## Setting pressure so that Zn2Cd4TeS5 (P3m1) has the wanted density

Search over pressure for Zn2Cd4TeS5 (P3m1): the density should come to 4.78 g/cm³ within 0.01 g/cm³. Calculations: PBE, the unnamed code. Calculations can be done at 0, 0.5, 1 and 2 GPa only.

First run at 0 GPa: 4.70 g/cm³. Current value: too low. It is known that pressure raises the density. This points to 1 GPa as the next setting, and it gives 4.79 g/cm³. That lies close enough to the target of 4.78 g/cm³, and the search stops here after two runs.